At which shear strain between [0001] and [1-100] does the band gap of ScInN2 (R-3m) reach 1.74 eV, within 0.01 eV? We answer this with PBEsol calculations in GPAW. Runs can be performed at 0, +1.8, +3.6 and +5.4 %, but not at any intermediate setting.

The first calculation, at +5.4 %, yields 1.71 eV.

Starting from an extreme setting, the first result came out too low. This leaves the settings on one side only, and the next run, with +1.8 %, yields 1.79 eV.

Fitting a straight line to the last two runs gives about +4.1 %. Running at +3.6 %, the nearest setting, yields 1.74 eV.

This lies within the tolerance, which completes the search.